This part of the data set looks for a crystal among 11 crystals that contain titanium whose bulk modulus is 240.34 GPa, to within 4.00 GPa. Candidates are calculated one after the other with PET-OMat-S in UPET 0.3.1.

Earlier calculations give the formation energy of each candidate, and these values are listed in the following table.

```
candidate   structure  formation energy (eV/atom)
ZrTi3Si4       Cmc2_1                       -0.79
Ti4Ni3P8        P-4m2                       -0.81
Zr3TiN4         Pm-3m                       -1.76
TiCu2AgW         I4mm                        0.22
TiMoSi2        Pmn2_1                       -0.53
ZrHfTi2N2        Cmmm                       -1.32
TiCoCu2Se4      I-42m                       -0.41
Ti2TaNbSi8       C222                       -0.54
Ti2VMoSi8        C222                       -0.52
BaTiAl4Au4       P4mm                       -0.42
HfTiSiGe           Pm                       -0.67
```

Earlier results for crystals that contain titanium show that those with a higher formation energy mostly have a lower bulk modulus, and this guided the choice of candidates. The first candidate is Ti2VMoSi8, which gives 166.24 GPa. Since the value lies below the target, the search moves to a lower formation energy and takes ZrHfTi2N2 (-1.32 eV/atom), which yields 185.90 GPa. The value falls short, so Zr3TiN4 is calculated next, as its formation energy of -1.76 eV/atom is lower. This gives 240.13 GPa. With this the search ended, since this crystal meets the target of 240.34 GPa, after three runs in total.